Here the candidates are 11 crystals of space group P4/mmm that contain chlorine, and the target is a mean nearest-neighbour distance of 3.4536 Å within 0.0400 Å. We compute it with PBE in VASP for one crystal at a time.

The mean atomic mass is already known for every candidate and is listed below.

```
candidate    mean atomic mass (u)
Cs4RbBr2Cl3                  88.3
Cs2AlCuCl6                   56.9
CdPbCl4                      76.9
NaAgCl2                      50.4
CsSnI2Cl                    108.2
CsBaI2Cl                    111.9
Cs2SnPbCl6                   80.4
NaLiICl                      48.1
SmY2ClO4                     53.5
Ca2SnPCl3                    48.0
TaClO2                       62.1
```

Earlier results for crystals of space group P4/mmm that contain chlorine show that those with a higher mean atomic mass mostly have a larger mean nearest-neighbour distance. We use this to decide which candidate to try next. For SmY2ClO4, the first crystal we calculate, the mean nearest-neighbour distance is 2.3729 Å. As the value falls short of the target, the next candidate is chosen with a higher mean atomic mass. This is CsSnI2Cl (108.2 u), which yields 3.2299 Å. With the value too low, the next choice is CsBaI2Cl, which has a higher mean atomic mass of 111.9 u and gives 3.4719 Å. This is the crystal that meets the target of 3.4536 Å, so the search is complete.